**Adjusting the strain normal to the plane of Hg2SeS (P3m1) by biaxial strain in the (0001) plane**

For Hg2SeS (P3m1), the task is to locate the biaxial strain in the (0001) plane that gives a strain normal to the plane of -1.693 %, with a tolerance of 0.200 %. The runs are done with PET-OMat-S in UPET. The calculations can only be run at the following settings: -2.4, -1.2, +1.2 and +2.4 %.

Our first run is at +1.2 %. It gives -0.899 %. Our current result is too high. We know from physics that a crystal that is stretched in a plane usually gets thinner across it. This points to +2.4 % as the next setting, and the calculation gives -1.767 %. This result is close enough to the target of -1.693 %, and the search stops after two runs. Interpolating between the calculated points gives about +2.30 % as the setting for exactly -1.693 %.